### Which strain along [100] under uniaxial stress gives Si5Sn3 (Cm) the volume per atom we want?

For Si5Sn3 (Cm), the aim is a volume per atom of 25.03 Å³, within 0.03 Å³. The question is what strain along [100] under uniaxial stress gets there, and PET-OMat-S calculations in UPET answer it. The search is confined to -3.6, -2.4, -1.2 and 0 %, as these are the only settings at which runs can be made.

To begin with, a calculation at −2.4 % yields 25.19 Å³. The result so far is too high, and physics points the way: stretching a crystal usually gives it more volume. Moving accordingly to −3.6 % gives 25.02 Å³. With that, the target of 25.03 Å³ is met within the tolerance after two runs.